Which of these 9 crystals that contain tellurium has a mean nearest-neighbour distance of 2.46 Å, to within 0.03 Å? We find out by calculating candidates one after another with PBEsol in VASP.

For reference, the known values of mean atomic mass are:

| candidate | structure | mean atomic mass (u) |
|---|---|---|
| GePbTe2 | Pm | 133.8 |
| Ge2SnPbBi4Te10 | P1 | 143.5 |
| LaTe | NiAs type | 133.3 |
| K4SnTe4 | P-43m | 87.3 |
| AlGaCu2Te2Se2 | C2 | 79.6 |
| NaGaTe2 | I4/mcm | 87.0 |
| SrCa2Te3 | C2/c | 91.8 |
| GeAs2Te2S2 | Imm2 | 77.4 |
| ZnBeCdTe3 | P3m1 | 94.9 |

Earlier results for crystals that contain tellurium show that a higher mean atomic mass mostly goes with a larger mean nearest-neighbour distance. We use that to guide the choice.

1. First up is Ge2SnPbBi4Te10, with a mean nearest-neighbour distance of 2.95 Å.
2. The result is above target, so a lower mean atomic mass is called for. SrCa2Te3 has 91.8 u and comes out at 3.16 Å.
3. Against the rule of thumb, SrCa2Te3 ends up further from the target. Mean atomic mass is only part of the picture, so the search goes on. Since the value is too high, we try GeAs2Te2S2, which has a lower mean atomic mass of 77.4 u. Result: 2.45 Å.

That matches the target of 2.46 Å, and the search ends with this crystal.